We want the biaxial strain in the (110) plane at which Cu2ZnSnS4 (I-42m) has a mean nearest-neighbour distance of 2.307 Å, give or take 0.001 Å. To find it we run PBEsol calculations with VASP 6.6.1. We're limited here, because the only settings available for a run are 0, +0.75, +1.5 and +2.25 %.

Our opening run at 0 % yields 2.301 Å. The value so far is too low, and since stretching a crystal usually moves its atoms apart, the next setting to try is +1.5 %, which gives 2.314 Å. Following a straight line through the last two results lands us near +0.69 %. Running at the closest setting, +0.75 %, we get 2.307 Å. So we have hit the target of 2.307 Å within the tolerance, and it took three runs in total.